## Finding the strain along [11-20] under uniaxial stress that gives Sc2VN3 (P-3m1) a target density

We want the density of Sc2VN3 (P-3m1) to come to 5.009 g/cm³, give or take 0.005 g/cm³, and we look for the strain along [11-20] under uniaxial stress that does this. Each run is a PET-OMAD-S calculation in UPET 0.3.1. Our choice is restricted to 0, +1.2, +2.4 and +3.6 %, because these are the only settings at which a run can be done.

At 0 %, the starting point, the result is 5.045 g/cm³. The value so far is too high. Since stretching a crystal usually lowers its density, the next run uses +2.4 %, which gives 4.977 g/cm³.

Fitting a straight line through the last two results gives about +1.3 %. The next run is at +1.2 %, as close as we can get, and it gives 5.010 g/cm³. This matches the target of 5.009 g/cm³ within the tolerance, so the search stops after three runs.